## Locating a required surface energy among films with (11-20) faces that contain phosphorus

Task: search 15 films with (11-20) faces that contain phosphorus for a surface energy of 0.935 J/m² within 0.020 J/m², running MACE-MPA-0+D3(BJ) in MACE for one candidate at a time.

From earlier calculations, the candidates have the following values of mean nearest-neighbour distance.

| candidate | crystal structure | film | mean nearest-neighbour distance (Å) |
|---|---|---|---|
| Ga4InAs2P3(11-20) | R3m | 4.0 Å | 2.3657 |
| Al2InP2N(11-20) | P3m1 | 3.7 Å | 2.1160 |
| Cd2PCl(11-20) | P3m1 | 6.5 Å | 2.5307 |
| GaP(11-20) | wurtzite | 3.9 Å | 2.3037 |
| Al5As3P2(11-20) | R3m | 5.9 Å | 2.3677 |
| Al4GaSb4P(11-20) | R3m | 8.5 Å | 2.5483 |
| In5As3P2(11-20) | R3m | 6.4 Å | 2.5772 |
| AlInP2(11-20) | R3m | 6.1 Å | 2.3800 |
| GaIn2P3(11-20) | P3m1 | 8.1 Å | 2.4340 |
| CaCdGeP2(11-20) | P6_3mc | 7.9 Å | 2.5276 |
| GaInP2(11-20) | P3m1 | 8.0 Å | 2.3891 |
| InP(11-20) | wurtzite | 6.3 Å | 2.5312 |
| Ga4InP5(11-20) | R3m | 3.9 Å | 2.3268 |
| Al2PN(11-20) | P3m1 | 6.9 Å | 1.9611 |
| Al3P2N(11-20) | P3m1 | 7.2 Å | 2.0858 |

Use the trend found earlier for films with (11-20) faces that contain phosphorus: a larger mean nearest-neighbour distance mostly means a lower surface energy.

Candidate 1 is CaCdGeP2(11-20), which gives 0.757 J/m². This is too low, so a crystal with a smaller mean nearest-neighbour distance comes next: GaP(11-20), with a mean nearest-neighbour distance of 2.3037 Å. It gives 0.892 J/m². Too low, so the next pick has a smaller mean nearest-neighbour distance: Al2InP2N(11-20), 2.1160 Å, giving 0.566 J/m². With Al2InP2N(11-20), the result departs from the target despite the rule of thumb. Mean nearest-neighbour distance is therefore not everything, and we proceed. Since the value is too low, Al2PN(11-20) follows, its mean nearest-neighbour distance being smaller at 1.9611 Å. It yields 0.945 J/m². Its value matches 0.935 J/m² within the tolerance, so this is the crystal looked for.